# Finding the pressure at which ReB2 (P6_3/mmc) reaches a target volume per atom

This section asks which pressure gives ReB2 (P6_3/mmc) a volume per atom of 8.69 Å³, within 0.03 Å³, and answers it with PET-MAD-S 1.6 calculations in UPET 0.3.1. Calculations can be done at 0, 4, 8, 12 and 16 GPa and at no other setting.

A first calculation at 0 GPa yields 9.10 Å³. It is known that pressure lowers the volume per atom. With the current value too high, the search continues at 8 GPa, which yields 8.83 Å³. A straight line through the last two runs reaches the target at about 12.1 GPa. The nearest setting available is 12 GPa, which gives 8.71 Å³. This is within the tolerance, and the search ends.